Adjusting the share of Si replaced by Pb to obtain a chosen formation energy for Si3Ge5Sn2 (C2)

At which share of Si replaced by Pb does the formation energy of Si3Ge5Sn2 (C2) come to 0.144 eV/atom, within 0.008 eV/atom? This is determined here by calculations with PBEsol, carried out in Quantum ESPRESSO. Only the settings 0, 33.3, 66.7 and 100 % were available for the runs.

The first run, at 0 %, gives 0.037 eV/atom. The opening run sat at one end of the available settings, and the value it produced was too low. The remaining candidates all lie on one side, so 66.7 % comes next. Its result is 0.147 eV/atom. This meets the target of 0.144 eV/atom within the tolerance, so the search stops after two runs.